**Screening crystals with the Heusler structure by elastic constant C44**

The question is which of 12 crystals with the Heusler structure has an elastic constant C44 of 99.29 GPa, within 3.00 GPa. The elastic constant C44 is calculated with PET-OMat-S in UPET, one candidate at a time. The following table gives, for each candidate, the volume per atom obtained in earlier calculations.

| candidate | volume per atom (Å³) |
|---|---|
| MnCo2Sb | 13.54 |
| Li2CdPb | 20.18 |
| ScInNi2 | 15.41 |
| LiNi2Ge | 11.37 |
| Li2BSb | 15.02 |
| Sr2LuIn | 35.73 |
| Ta2CoW | 15.85 |
| KNa2P | 24.01 |
| MgInAg2 | 19.24 |
| LuMnRh2 | 16.29 |
| Ni2RuPb | 14.55 |
| Ni2CuSb | 13.36 |

For crystals with the Heusler structure, earlier calculations indicate that where the volume per atom is larger, the elastic constant C44 is mostly lower. This trend steers the search. The calculation for ScInNi2, the first candidate, yields an elastic constant C44 of 71.25 GPa. The value is too low, which points to a smaller volume per atom. The next choice, Ni2CuSb at 13.36 Å³, yields 74.32 GPa. As the result is too low, the search moves to a smaller volume per atom and takes LiNi2Ge (11.37 Å³), which comes out at 98.92 GPa. This meets the target of 99.29 GPa within the tolerance, so this crystal is the match, after three runs.